At which share of S replaced by Se does the mean nearest-neighbour distance of PtSnS4 (single layer) reach 2.552 Å, within 0.010 Å? This is determined here through PBE calculations in CP2K 2026.2. The runs were restricted to 0, 25, 50, 75 and 100 %, and no other settings can be evaluated.

The search begins at 100 %, which gives 2.580 Å. An extreme setting was used for the first run, and the resulting value exceeded the target. The remaining settings all lie on one side of it. Of these, 75 % came next and gave 2.530 Å. No available setting meets the tolerance. The target of 2.552 Å lies between the results for 75 % and 100 %, which are neighbouring settings, yet neither result is close enough. The nearest is 75 %, with 2.530 Å. Linear interpolation between the two results reaches the target at about 86 %.